Calculations with PBE in ABINIT 10.8.3 determine at which biaxial strain in the (001) plane the minimum direct gap of Sr2HfSnO6 (C2/m) reaches 3.80 eV, to within 0.02 eV. Calculations are available only at -1, 0, +1 and +2 %.

The search starts at 0 %, which gives 3.92 eV.

One run cannot show the direction for a value above the target. A run at +2 % is added and gives 3.65 eV.

A straight line through the two latest results meets the target near +0.9 %, so the next run uses +1 % and gives 3.79 eV.

This is within the tolerance, so the search ends.